## Strain along [0001] under uniaxial stress required for a target uniaxial stress in Si3Ge (P3m1)

At which strain along [0001] under uniaxial stress does the uniaxial stress of Si3Ge (P3m1) come to 1.46 GPa, within 0.30 GPa? Calculations with PBEsol in VASP 6.6.1 are used to answer this. Only the following settings can be computed: -1.6, -0.8, +0.8 and +1.6 %.

The first run, at −0.8 %, gives −1.54 GPa. The value so far is too low. Since more stretching needs more tensile stress, the next setting is +1.6 %, which gives 2.95 GPa. The last two runs define a straight line that meets the target at about +0.80 %. Running at the nearest available setting, +0.8 %, gives 1.50 GPa. This meets the target within the tolerance. The search ends after three runs.